Searching among point defects in crystals that contain selenium for a target change in volume per atom

The aim is to find which of 10 point defects in crystals that contain selenium has a change in volume per atom of -0.666 %, within 0.080 %. The change in volume per atom is calculated for one candidate at a time with PET-OMat-S+D3(BJ) in UPET 0.3.1. Values of distance to the site's neighbours from earlier calculations are collected for all candidates in the following table.

| candidate | crystal structure | defect | mean distance to neighbours (Å) |
|---|---|---|---|
| La2SeO2 | P-3m1 | S-doped, cell of 30 atoms | 3.0637 |
| PtSn2Se6 | P-3m1 | Ga-doped, cell of 36 atoms | 2.6407 |
| W3MoTe2Se6 | Pmm2 | P-doped, cell of 24 atoms | 2.4445 |
| InBi3Se6 | Cm | Hf-doped, cell of 30 atoms | 2.7088 |
| SrSe | rock salt | As-doped, cell of 32 atoms | 3.0707 |
| HfSnSe2S2 | P3m1 | V-doped, cell of 24 atoms | 2.4656 |
| PtSnSe2S2 | P3m1 | P-doped, cell of 36 atoms | 2.3611 |
| WMoSe2S2 | P-6m2 | Fe-doped, cell of 24 atoms | 2.3201 |
| TeSe5 | C2 | I-doped, cell of 24 atoms | 2.7622 |
| ZrHf2Se4S2 | P3m1 | As-doped, cell of 36 atoms | 2.6545 |

For point defects in crystals that contain selenium, earlier results show that a larger distance to the site's neighbours mostly goes with a larger change in volume per atom, and the choice of candidates followed this trend.

The first candidate is Fe-doped WMoSe2S2, and its change in volume per atom comes out as -1.139 %.

Since the value is too low, the next candidate is P-doped W3MoTe2Se6, with a larger distance to the site's neighbours of 2.4445 Å. Its result is -0.703 %.

This crystal meets the target within the tolerance, which ended the search after two runs.